# Finding the biaxial strain in the (0001) plane at which Ta5MoN6 (P-6m2) reaches a target volume per atom

At which biaxial strain in the (0001) plane does the volume per atom of Ta5MoN6 (P-6m2) reach 10.80 Å³, within 0.03 Å³? I answer this with vdW-DF-C09 calculations in SIESTA 5.4.2. I can run calculations only at the following settings: -1.2, 0, +1.2 and +2.4 %.

The first run, at +2.4 %, gives 11.00 Å³. My current result is too high, and stretching a crystal usually gives it more volume. I therefore chose +1.2 % and obtained 10.79 Å³. This result lies within the tolerance of the target, and I stop after two runs.